In this section I look among 8 crystals that contain zinc for one whose mean nearest-neighbour distance is 1.9641 Å, to within 0.0300 Å. Each candidate was calculated in turn with PBEsol, using GPAW 26.7.0. I list here the mean atomic mass of the candidates, a quantity already available for all of them.

| candidate | structure | mean atomic mass (u) |
|---|---|---|
| Zn2GeSnN4 | Pc | 47.27 |
| Sr2ZnWO6 | Fm-3m | 52.05 |
| ZnSnO2 | C2/m | 54.02 |
| Zn3Cd3Te2Se3S | Cm | 88.13 |
| CaZn5O6 | R3 | 38.58 |
| ZnAl2 | P-3m1 | 39.78 |
| MnZnTe2 | P4/mmm | 93.88 |
| ZnSnN2 | Pmn2_1 | 53.03 |

My choice is guided by earlier results for crystals that contain zinc, in which those with a higher mean atomic mass mostly also show a larger mean nearest-neighbour distance.

I began with Zn3Cd3Te2Se3S, for which the mean nearest-neighbour distance comes out as 2.4840 Å. The result is above the target. Moving to a lower mean atomic mass, I took ZnSnO2, at 54.02 u, which gives 2.1018 Å. A straight line through the last two results puts the target at a mean atomic mass of about 41.73 u. Of the remaining candidates, ZnAl2 comes nearest, at 39.78 u, and it gives 2.7443 Å. The result for ZnAl2 does not follow the rule of thumb and lies further from the target. The mean atomic mass is therefore not the only factor, and I continue. As the value is too high, I went on to CaZn5O6, whose mean atomic mass of 38.58 u is lower. The calculation gives 1.9844 Å. With this, I have found the crystal sought. The search took four runs.